# Net spin moment per atom across crystals of space group Fm-3m: progress toward a match

The question for this part of the work was which of 9 crystals of space group Fm-3m reaches a net spin moment per atom of 0.200 μB, within 0.050 μB. We answered it with LDA calculations in VASP 6.6.1, one candidate after another. We took the crystal structures as relaxed earlier with PBEsol.

The table below lists the density of states near the Fermi level of the candidates, taken from calculations carried out earlier.

| candidate | DOS within 0.2 eV of the Fermi level (states/eV per atom) |
|---|---|
| GaFe3 | 0.90 |
| Mn3Si | 1.25 |
| Co7Pt | 1.26 |
| Ba2TaRuO6 | 0.39 |
| Ba2FePbO6 | 0.24 |
| Sr2NiMoSe6 | 0.89 |
| Cd2MoSiO6 | 0.44 |
| Fe3Si | 1.03 |
| BaSrRu2O6 | 0.81 |

Earlier results for crystals of space group Fm-3m show that those with a higher density of states near the Fermi level mostly also have a larger net spin moment per atom, and this was used to guide the choice of candidates.

The search opened with Ba2TaRuO6, which gave 0.095 μB.

That was lower than wanted, so the search continued with Cd2MoSiO6, which has a higher density of states near the Fermi level at 0.44 states/eV per atom. Its result was 0.098 μB.

Since the value lay below the target, the next candidate was BaSrRu2O6, which has a higher density of states near the Fermi level of 0.81 states/eV per atom, and its calculation returned 0.205 μB.

That matches the target of 0.200 μB, and the search was complete.